### Finding a crystal with a set density among crystals of three elements

Goal: find among 12 crystals of three elements a crystal whose density is 4.77 g/cm³, within 0.30 g/cm³. Each candidate was calculated separately with PET-OMat-S in UPET.

We used the known mean atomic mass of the candidates, listed here.

<table>
<tr><th>candidate</th><th>mean atomic mass (u)</th></tr>
<tr><td>Zr2CN (Pmmn)</td><td>52</td></tr>
<tr><td>GaAlP2 (Pmmn)</td><td>40</td></tr>
<tr><td>MgOsO3 (R-3)</td><td>53</td></tr>
<tr><td>FeNiAu2 (P4/mmm)</td><td>127</td></tr>
<tr><td>Al2BSb3 (I-4m2)</td><td>72</td></tr>
<tr><td>SrLi2Ga2 (I4/mmm)</td><td>48</td></tr>
<tr><td>ZnSiO3 (Ibam)</td><td>28</td></tr>
<tr><td>PdIrSi2 (Pmm2)</td><td>89</td></tr>
<tr><td>Ga5SbAs6 (P3m1)</td><td>77</td></tr>
<tr><td>Sr2NCl (R-3m)</td><td>56</td></tr>
<tr><td>Sc5In2N7 (R-3m)</td><td>39</td></tr>
<tr><td>Mg3ZnO4 (C2/m)</td><td>25</td></tr>
</table>

Among crystals of three elements, a higher mean atomic mass had mostly gone with a higher density in earlier results, and we chose candidates accordingly. First calculated was PdIrSi2, with a density of 10.45 g/cm³. This was too high, so a crystal with a lower mean atomic mass came next: GaAlP2, whose mean atomic mass is 40 u. It gave 3.93 g/cm³. Following a straight line through the last two points, we aimed for a mean atomic mass of about 46 u. The nearest remaining crystal, SrLi2Ga2 at 48 u, gave 3.57 g/cm³. For SrLi2Ga2, the value moved away from the target, which showed that the mean atomic mass was not the only factor. We carried on with the search. Since the result was too low, we chose Sr2NCl, with a higher mean atomic mass (56 u). Its result was 3.96 g/cm³. A linear estimate gave about 73 u for the mean atomic mass. The closest candidate left was Al2BSb3, with 72 u, and it came out at 4.56 g/cm³. It was within the tolerance, so this crystal was the one sought and the search stopped.